The task is to find the strain along [0001] under uniaxial stress at which Be (hcp) has a volume per atom of 7.814 Å³, within 0.020 Å³. The calculations use r2SCAN in the unnamed code. Runs are possible only at -2.4, -1.2, 0, +1.2 and +2.4 %.

The search begins at +1.2 %, which gives 8.005 Å³. So far the value is too high. It is known that stretching a crystal usually gives it more volume. This points to 0 % as the next setting. The result is 7.905 Å³.

A linear estimate from the last two runs puts the target at about -1.1 %. The closest setting on offer is -1.2 %. It gives 7.812 Å³. This meets the target of 7.814 Å³. The search took three runs.